The aim is to find, among 11 crystals of space group I-4m2 that contain silver, one with a minimum optical phonon frequency of 90.9 cm⁻¹, within 4.0 cm⁻¹. Candidates are calculated one after another with PET-OMat-S in UPET. For each candidate, the bulk modulus is already known from previous calculations. The table lists these values.

| candidate | bulk modulus (GPa) |
|---|---|
| TbCoAgB2 | 150 |
| TiGa2Ag | 92 |
| SrNiAgAs2 | 69 |
| NiCu2Ag | 142 |
| TiAlAgRu | 155 |
| Al2AgAsSe2 | 55 |
| GdCoAgB2 | 145 |
| TiCu2Ag | 126 |
| In2AgAsSe2 | 45 |
| YCoAgB2 | 151 |
| LaCoAgSi2 | 103 |

Earlier results for crystals of space group I-4m2 that contain silver show that those with a higher bulk modulus mostly have a higher minimum optical phonon frequency. This guides the choice of the next candidate.

The search starts with YCoAgB2, which gives 127.9 cm⁻¹. That is too high, so the next candidate has a lower bulk modulus: LaCoAgSi2, with 103 GPa. It gives 113.1 cm⁻¹. The value lies above the target, so the next candidate needs a lower bulk modulus. SrNiAgAs2, with 69 GPa, gives 36.6 cm⁻¹. A linear estimate through the last two points gives a bulk modulus of about 93 GPa. The nearest candidate still untried is TiGa2Ag, at 92 GPa, and it gives 93.0 cm⁻¹. That matches the target of 90.9 cm⁻¹, so this is the crystal sought. The search stops here.